Which of 15 films that contain fluorine has an ionisation energy of 6.93 eV, within 0.20 eV? We calculate the ionisation energy for one candidate at a time, with HSE06@PBE in GPAW 26.7.0. We did not relax the structures again. They had been relaxed with PBEsol before. The band gap of every candidate is known from earlier calculations. Here they are.

```
candidate        crystal structure                     film  band gap (eV)
Cs2SnF6(11-20)               P-3m1                   12.6 Å          7.541
Sn2IF3(110)                   Cmcm                    4.1 Å          3.556
SrBrF(100)                  P4/nmm                    6.3 Å          4.924
SrF2(111)                 fluorite                   16.6 Å          8.502
CaF2(010)                     Pnma                    5.3 Å          8.998
CaHfO2F2(11-20)                R3m                    7.4 Å          5.766
GaF3(10-10)                   R-3c                    7.2 Å          5.909
SnF2(001)                 P4_12_12                   10.3 Å          3.890
SrZnNF(100)                 P4/nmm                    7.3 Å          2.103
LiAgF4(001)                 P2_1/c                    8.1 Å          3.257
LiF(001)                         –  10 Å, Li at the surface          8.734
Na4H3F(110)                 P4/mmm                   11.8 Å          4.298
HfNF(110)             half-Heusler                    5.4 Å          4.029
BiF3(010)                     Pnma                    3.6 Å          5.683
KF(001)                  rock salt                   10.6 Å          7.162
```

The band gap helps us here. In earlier results for films that contain fluorine, crystals with a larger band gap mostly also had a higher ionisation energy.

1. The search begins with CaF2(010), which gives 10.26 eV.
2. The result is too high. A crystal with a smaller band gap should help. We choose CaHfO2F2(11-20), at 5.766 eV, and get 6.90 eV.

This is the crystal we want. It took two runs to find it.